## Searching among crystals of space group Pm for a wanted minimum direct gap

Using LDA in VASP, we calculate the minimum direct gap of one candidate at a time, looking among 9 crystals of space group Pm for one that gives 2.5 eV within 0.1 eV.

Before we start, it helps to look at the volume per atom of each candidate, which is known from earlier calculations.

```
candidate    volume per atom (Å³)
SiC2N4                        7.3
Al2InBP4                     18.7
Zn5CdHg2Te8                  29.3
Ga2AsP                       20.8
Ge2SiN4                      11.5
KNaH4N2                      10.7
Si7Ge                        20.1
Sn2SeS3                      22.6
ScSb3Te5Se                   29.4
```

A useful pattern from earlier results: among crystals of space group Pm, a larger volume per atom mostly comes with a smaller minimum direct gap. We will use this as a guide. We start with Al2InBP4. The calculation gives 0.7 eV. We are below the target, so we go to KNaH4N2, whose volume per atom of 10.7 Å³ is smaller. This gives 1.9 eV. Too low. The next candidate should have a smaller volume per atom, so we take SiC2N4, at 7.3 Å³, and get 2.5 eV. This is within the tolerance of the target, so this crystal is the one we were looking for.